Setting the maximum zone-centre phonon frequency without LO shift of Ta2Al3Co (R-3m) by adjusting the strain along [11-20] under uniaxial stress

This page records a search for the strain along [11-20] under uniaxial stress at which the maximum zone-centre phonon frequency without LO shift of Ta2Al3Co (R-3m) comes to 549.38 cm⁻¹, with a tolerance of 0.60 cm⁻¹. All runs use r2SCAN in the unnamed plane-wave code. The runs are restricted to -0.5, 0, +0.5 and +1 %. No other settings can be used.

The search begins with a run at 0 %, giving 557.39 cm⁻¹.

The value is too high, but one run alone does not tell us which way to move. A second run at +1 % gives 549.30 cm⁻¹. This meets the target of 549.38 cm⁻¹ within the tolerance, so no further runs are needed.